This search covers 8 crystals that contain palladium and looks for a maximum zone-centre phonon frequency without LO shift of 280 cm⁻¹ within 7 cm⁻¹, using PBE as implemented in SIESTA for one candidate after another. For each candidate, the bulk modulus is known from earlier calculations and is given in the following table.

```
candidate,structure,bulk modulus (GPa)
PdPt,P4/mmm,208.77
LiMgPdSn,F-43m,74.84
PdPtBiSb,P3m1,103.96
PdPt4,R-3m,230.66
MgPd,CsCl type,94.15
PdPtSi,half-Heusler,175.24
Li2PdH4,I4/mmm,27.12
ZnAlPd,half-Heusler,98.67
```

To pick candidates we lean on earlier results for crystals that contain palladium: those with a higher bulk modulus mostly have a lower maximum zone-centre phonon frequency without LO shift.

First up is PdPt4, with a result of 191 cm⁻¹.

The result is below the target. We move to a lower bulk modulus and pick PdPtSi (175.24 GPa), which gives 312 cm⁻¹.

A straight line through the last two results puts the target at a bulk modulus of about 189.90 GPa. Of the candidates left, PdPt comes nearest (208.77 GPa), and it gives 200 cm⁻¹.

No crystal was found in this search. The rule we followed, read together with the values calculated so far, puts the bulk modulus of the wanted crystal between 175.24 GPa and 208.77 GPa. We have no untried candidate in that interval, so the search stops. Of everything computed, PdPtSi came nearest, with 312 cm⁻¹.